### Selection of a crystal from crystals that contain silicon by its band gap

The question is which of 11 crystals that contain silicon has a band gap of 3.87 eV, within 0.20 eV. The band gap is calculated for one candidate at a time with HSE06 in VASP. Geometries were taken from a previous relaxation with PBE+D3(BJ).

Already known for each candidate is the mean atomic mass, as listed here:

```
candidate          mean atomic mass (u)
ZrSiSe (P4/nmm)                      66
ZrSiTe (P4/nmm)                      82
SiS2 (Ibam)                          31
HfSiSe (P4/nmm)                      95
SiSe2 (Ibam)                         62
SiSn4Se10 (P-3m1)                    86
SiS2 (I-42d)                         31
Hg2SiO4 (Fddd)                       70
SiSe2 (I-42d)                        62
Mg2SiSe6S (R3)                       58
SiSnSe2S2 (P2/m)                     61
```

Since earlier results for crystals that contain silicon show that a smaller band gap is mostly found together with a higher mean atomic mass, the candidates were chosen accordingly.

The first candidate is SiSn4Se10, for which a band gap of 0.87 eV is obtained.

The value is too low. A candidate with a lower mean atomic mass, Mg2SiSe6S at 58 u, was calculated next and yields 1.71 eV.

As the result is below the target, SiS2 (Ibam) was chosen next for its lower mean atomic mass (31 u). This gives 3.76 eV.

With the target of 3.87 eV matched within tolerance, the search ends at this crystal after three runs.